### Finding the pressure at which SrNi2Ge2 (I4/mmm) reaches a wanted lattice parameter c

The task is to find the pressure that brings the lattice parameter c of SrNi2Ge2 (I4/mmm) to 10.043 Å within 0.020 Å. I use SevenNet-0 in SevenNet 0.13.0 for each run. I can only carry out calculations at 0, 3, 6 and 9 GPa and at no other setting.

The first run, at 0 GPa, gives 10.269 Å.

With the value too high, I use the fact that pressure usually shortens the lattice parameters and pick 3 GPa next. This gives 10.047 Å. With this I have met the target of 10.043 Å after two runs.